Among 13 crystals that contain niobium, which one has a shear modulus of 56.23 GPa (within 5.00 GPa)? We compute candidates singly with PET-OMAD-S in UPET. The table below lists the formation energy for each candidate, taken from earlier calculations.

| candidate | structure | formation energy (eV/atom) |
|---|---|---|
| TaNbCu6S8 | P-42m | −0.63 |
| NbCu3Se4 | I-42m | −0.32 |
| Hf2TaNbC4 | Imm2 | −0.87 |
| Ta3NbC4 | C2/m | −0.68 |
| HfTi2NbSi8 | Pm | −0.63 |
| Ta2NbC3 | Immm | −0.67 |
| TiNbAl4Cu2 | P-4m2 | −0.22 |
| Ti2Nb2MoN5 | Cm | −1.32 |
| Ti2NbVSi8 | Amm2 | −0.57 |
| NbAs2 | C2/m | −0.58 |
| NbMo | P4/mmm | −0.05 |
| TaNbSi4 | F222 | −0.62 |
| Nb8In | I4/mmm | 0.03 |

We let earlier results guide the choice: for crystals that contain niobium, the shear modulus is mostly lower where the formation energy is higher. Ti2Nb2MoN5 comes first. Its shear modulus is 105.88 GPa. We need a higher formation energy and take Ta3NbC4, with −0.68 eV/atom. It returns 152.13 GPa. With Ta3NbC4, the value moves the wrong way, which shows that the formation energy is not the only factor. We keep searching. We need a higher formation energy and take NbMo, with −0.05 eV/atom. It returns 60.94 GPa. The search ends with NbMo, which gives 60.94 GPa and meets the target of 56.23 GPa.